We search 10 point defects in crystals that contain silicon for a maximum gap near the Fermi level of 1.103 eV within 0.200 eV, running LDA in the unnamed code for one candidate after another. Known values of distance to the site's neighbours from earlier calculations are collected here for all candidates.

```
candidate  crystal structure                      defect  mean distance to neighbours (Å)
ZrSiGe2O8               C2/m  Bi-doped, cell of 48 atoms                           2.1489
Li2SiO3               Cmc2_1  Zn-doped, cell of 36 atoms                           2.1187
SiC                 wurtzite   N-doped, cell of 36 atoms                           1.8940
Si7SnC8                F-43m                    3.12% As                           2.2400
Si3SnC4                P-43m  Bi-doped, cell of 64 atoms                           2.1420
Si7Ge3                    Cm  As-doped, cell of 30 atoms                           2.4160
Si3Ge3N8                Imm2  In-doped, cell of 28 atoms                           2.0177
SiGe3                   C2/m  Sn-doped, cell of 48 atoms                           2.5568
MgSiO3                   R-3  Sn-doped, cell of 70 atoms                           2.3132
SiO2                P4_2/mnm   N-doped, cell of 24 atoms                           1.7862
```

In earlier results for point defects in crystals that contain silicon, the maximum gap near the Fermi level is mostly smaller where the distance to the site's neighbours is larger. The search relies on this within these crystals.

The search begins with Sn-doped SiGe3, whose maximum gap near the Fermi level is 0.207 eV. Too low. The next candidate, As-doped Si7Ge3, has a smaller distance to the site's neighbours of 2.4160 Å and gives 0.458 eV. From a linear estimate, the target lies at a distance to the site's neighbours of about 2.0542 Å. Among the candidates left, In-doped Si3Ge3N8 is closest with 2.0177 Å, giving 2.282 eV. The last two results, on a straight line, reach the target at a distance to the site's neighbours of about 2.2752 Å. We take Si7SnC8 with 3.12% As (2.2400 Å), the nearest remaining, and get 1.126 eV. With this result, the sought crystal is found and the search is complete.